**Density of AlGaInP3 (Imm2) as a function of biaxial strain in the (001) plane**

Calculations with PET-OMAD-S in UPET are used to find the biaxial strain in the (001) plane at which AlGaInP3 (Imm2) has a density of 3.82 g/cm³, within 0.01 g/cm³. Runs are restricted to 0, +1, +2 and +3 %.

The initial calculation is performed at +3 % and yields 3.75 g/cm³. The value obtained so far is too low. Since stretching a crystal usually lowers its density, +2 % was run next, and 3.78 g/cm³ was obtained. A straight-line estimate through the last two points gives about +0.7 %. The nearest available setting is +1 %, and it yields 3.81 g/cm³. This lies within the tolerance of the target, and the search is stopped here.